**Searching point defects in crystals that contain sulfur for a target change in volume per atom**

Which of 11 point defects in crystals that contain sulfur has a change in volume per atom of -0.8 %, within 0.1 %? We calculate the change in volume per atom with PBE+D3(BJ) in VASP, one candidate after another.

For each candidate, the distance to the site's neighbours is already known from earlier calculations:

\begin{tabular}{lrrr}
\hline
candidate & crystal structure & defect & mean distance to neighbours (Å) \\
\hline
ZrHf2Se4S2 & P3m1 & Sb-doped, cell of 36 atoms & 2.913 \\
WMo3S8 & P-6m2 & 4.17\% Br & 2.631 \\
TiPtS4 & P-3m1 & Ga-doped, cell of 24 atoms & 2.462 \\
HfW3S8 & P-6m2 & Sb-doped, cell of 36 atoms & 2.623 \\
PtSnSe3S & P3m1 & Bi-doped, cell of 24 atoms & 2.947 \\
ReMo3Se3S5 & Pm & P-doped, cell of 24 atoms & 2.427 \\
ReWSeS3 & P3m1 & 8.33\% P & 2.401 \\
ZrSn2S6 & P-3m1 & Hf-doped, cell of 36 atoms & 2.543 \\
TaNbS4 & P-3m1 & 4.17\% Br & 2.734 \\
MoS2 & P6\_3/mmc & Fe-doped, +1\% biaxial strain in the (0001) plane, cell of 24 atoms & 2.332 \\
TaMoTeS3 & P3m1 & Br-doped, cell of 24 atoms & 2.678 \\
\hline
\end{tabular}

Earlier results establish a rule that holds for point defects in crystals that contain sulfur: the distance to the site's neighbours and the change in volume per atom mostly rise together. This rule steers the search.

The first candidate is P-doped ReMo3Se3S5, and its change in volume per atom comes out as -1.0 %.

The value falls short of the target, so we move to Ga-doped TiPtS4, whose distance to the site's neighbours of 2.462 Å is larger. It gives -0.9 %.

This crystal is the one the search looks for, so it ends here.